For KMgF3 (cubic perovskite) I wanted the uniaxial strain along z at which the volume per atom reaches 13.60 Å³, within 0.02 Å³. I searched for it with PBE calculations in the unnamed plane-wave code. The settings are limited to 0, +0.6, +1.2, +1.8, +2.4 and +3 %, so any run has to use one of them.

The first run, at 0 %, gave 13.33 Å³. At this point the result was too low. It is known that stretching a crystal usually gives it more volume, and that told me which side to search on. The next setting was +1.2 %, with a result of 13.49 Å³. A straight line through the last two runs reaches the target at about +2.02 %. The nearest setting available is +1.8 %, and it gave 13.57 Å³. The value moved the right way, not far enough. At +2.4 %, further on, I got 13.65 Å³. This search ended without a match. +1.8 % and +2.4 % are next to each other among the available settings, and their results enclose 13.60 Å³, yet both fall outside the tolerance. I record +1.8 % as the closest, with 13.57 Å³. Interpolating linearly between them puts the target at about +2.02 %.